Using PBEsol in VASP, we calculate the ionisation energy of 14 films with (010) faces one at a time until one reaches 5.68 eV, within 0.10 eV. Before these calculations, we relax the crystal structures with PBE.

We already know the band gap of each candidate from previous calculations. The values are as follows.

\begin{tabular}{lrrr}
\hline
candidate & crystal structure & film & band gap (eV) \\
\hline
ZnBe3TeSe2S(010) & Cm & 11.4 Å & 1.6 \\
HfO2(010) & Pca2\_1 & 15.1 Å & 3.5 \\
AlGaSe3(010) & Cc & 6.8 Å & 1.5 \\
NaAlO2(010) & Pna2\_1 & 3.5 Å & 2.6 \\
SnSiO4(010) & Cmmm & 6.5 Å & 1.5 \\
Zn2CdSe2S(010) & Cm & 8.1 Å & 1.7 \\
TeO2(010) & P2\_12\_12\_1 & 5.1 Å & 3.0 \\
In4SbAsP2(010) & Cm & 10.9 Å & 0.7 \\
LiPbIO(010) & C2/m & 10.1 Å & 2.6 \\
GeSnTeS(010) & Cm & 8.4 Å & 0.8 \\
Ge2BiSbTe5(010) & Cm & 12.3 Å & 0.7 \\
Na2S(010) & Pnma & 6.5 Å & 1.8 \\
Si2Sn(010) & Imm2 & 6.2 Å, H-capped & 1.0 \\
Li2PdO2(010) & Immm & 5.7 Å & 1.0 \\
\hline
\end{tabular}

Earlier results on films with (010) faces point to a trend: where the band gap is larger, the ionisation energy is mostly higher. This trend guides the choice.

1. The first candidate is Si2Sn(010). It gives 4.81 eV.
2. Too low. A larger band gap should help, so we try Zn2CdSe2S(010) (1.7 eV) and get 5.83 eV.
3. A linear estimate from the last two results points to a band gap of about 1.6 eV. We take ZnBe3TeSe2S(010), at 1.6 eV the closest remaining candidate, and obtain 5.87 eV.
4. The value for ZnBe3TeSe2S(010) departs from the target, against expectation. We keep in mind that the band gap is only a guide, and go on. Since the value lies above the target, we move to a smaller band gap and take AlGaSe3(010), at 1.5 eV. It yields 5.72 eV.

AlGaSe3(010) meets the target with 5.72 eV, after four runs.